Which biaxial strain in the (0001) plane gives InN (wurtzite) a density of 6.86 g/cm³? We accept results within 0.01 g/cm³. The calculations use GPAW with PBEsol. The choice is limited to 0, +1, +2 and +3 %. A run at a setting in between is not possible.

Our first calculation is at +2 %. It yields 6.78 g/cm³.

With the value too low, and knowing that stretching a crystal usually lowers its density, we choose +1 %. This run gives 6.86 g/cm³.

The value matches 6.86 g/cm³ within the tolerance, and no further run is needed.